# Substitution energy among point defects in crystals that contain antimony

Target: a substitution energy of -0.595 eV, within 0.060 eV. Candidates: 17 point defects in crystals that contain antimony. Method: rVV10 in the unnamed plane-wave code, one calculation at a time.

The table lists the distance to the site's neighbours of each candidate. The values come from earlier calculations.

```
candidate     crystal structure                                                               defect  mean distance to neighbours (Å)
Bi2Sb2Te3Se3                R3m                                           As-doped, cell of 40 atoms                            2.808
InSbS                      C2/m                                           Se-doped, cell of 36 atoms                            2.736
GeSb2Te4                    R3m                                           In-doped, cell of 28 atoms                            3.125
Sb2TeSe2                    R3m                                           Cl-doped, cell of 35 atoms                            3.162
Bi4Sb2Te8S                 C2/m                                           Ge-doped, cell of 30 atoms                            3.087
InSbTe2S                    R3m                                           Se-doped, cell of 35 atoms                            2.846
GeBiSb3Se7                 P3m1                                           Ti-doped, cell of 48 atoms                            2.695
Sb2Te2Se                   R-3m                                            S-doped, cell of 65 atoms                            3.026
GeSb4Te6S                 P-3m1                                           Pb-doped, cell of 36 atoms                            3.243
GeSb2Te3Se                  R3m  P-doped, −1.5% biaxial strain in the (0001) plane, cell of 28 atoms                            2.712
Sb2Te3                     R-3m                                           Co-doped, cell of 35 atoms                            2.685
BiSb5Te6Se3                  Cm                                           Si-doped, cell of 30 atoms                            2.962
Bi4Sb2Te9                  C2/m                                           Ge-doped, cell of 30 atoms                            3.110
ScGeSbTe4                   R3m                                           Sn-doped, cell of 28 atoms                            3.195
GeSb4Te7                  P-3m1                                           Cd-doped, cell of 48 atoms                            3.112
Sb8Se3                     R-3m                                           Te-doped, cell of 33 atoms                            3.059
Sb2AsS2                    C2/m                                           Al-doped, cell of 30 atoms                            2.606
```

Earlier results for point defects in crystals that contain antimony show a trend. Those with a larger distance to the site's neighbours mostly have a lower substitution energy. This guides the choice.

Start with Co-doped Sb2Te3. Result: 0.947 eV. Too high. Next comes a crystal with a larger distance to the site's neighbours, Cl-doped Sb2TeSe2 (3.162 Å). Result: -0.563 eV. This is the crystal that was sought.